## Finding the strain along [001] under uniaxial stress for a set maximum zone-centre phonon frequency without LO shift in CdO (rock salt)

At which strain along [001] under uniaxial stress does the maximum zone-centre phonon frequency without LO shift of CdO (rock salt) come to 275.56 cm⁻¹, within 1.00 cm⁻¹? Calculations with LDA in Quantum ESPRESSO answer this. Only the settings 0, +0.75, +1.5 and +2.25 % are available for this search.

The first run, at +2.25 %, gives 289.86 cm⁻¹.

The first result, from a setting at the end of the range, lies above the target. The remaining settings all lie on one side, and the search picks +0.75 % from them. This run returns 275.87 cm⁻¹.

The value falls within the tolerance of the target, which ends the search.